Looking for the biaxial strain in the (100) plane that gives RbK5Cl6 (C2/m) a mean nearest-neighbour distance of 3.141 Å (within 0.001 Å). Using PET-MAD-S 1.6 in UPET 0.3.1. We can compute at 0, +0.75, +1.5 and +2.25 % and at no other settings.

First run at 0 %: 3.131 Å.
Value too low at this point. Stretching a crystal usually moves its atoms apart, so we try +0.75 % next. The run gives 3.139 Å.
Good direction. Not enough. Tried +1.5 %: 3.146 Å.
None of the settings gives a result within the tolerance. The target, 3.141 Å, lies between the results of the neighbours +0.75 % and +1.5 %. +0.75 % is nearest, with 3.139 Å. A straight line between them gives about +0.96 % at the target.

Run list, oldest first:

| strain (%) | mean nearest-neighbour distance (Å) |
|---|---|
| 0 | 3.131 |
| 0.75 | 3.139 |
| 1.5 | 3.146 |